## Selecting a crystal by minimum direct gap from a set of crystals that contain copper

Which of 11 crystals that contain copper has a minimum direct gap of 1.02 eV, to within 0.06 eV? We calculate the minimum direct gap for one candidate at a time, using HSE06 in VASP.

We start from what earlier calculations have already established, namely the mean nearest-neighbour distance of each candidate, given in the table that follows.

```
candidate   structure  mean nearest-neighbour distance (Å)
Cu2HgSiSe4      I-42m                                 2.38
Cu2ZnSnS4         I-4                                 2.34
GaCuS2          I-42d                                 2.30
CuSiAsS           R3m                                 2.22
Al3CuAs2S2      P-4m2                                 2.36
ZnCu2GeSe4        I-4                                 2.41
CuAsN2          I-42d                                 1.87
InCd2CuSe4      I-42m                                 2.53
CuCSN          P6_3mc                                 1.48
GaCuS2           R-3m                                 2.22
Cu2HgSiS4       I-42m                                 2.24
```

Earlier results for crystals that contain copper show that mean nearest-neighbour distance and minimum direct gap mostly move in opposite directions, so that a larger mean nearest-neighbour distance tends to go with a smaller value of minimum direct gap. We use this to guide the choice among the candidates.

The search opens with ZnCu2GeSe4, whose minimum direct gap is 1.19 eV.

This is too high, so we turn to a crystal with a larger mean nearest-neighbour distance: InCd2CuSe4, whose mean nearest-neighbour distance is 2.53 Å. It gives 1.07 eV.

We have therefore found the crystal we were looking for, after two runs in total.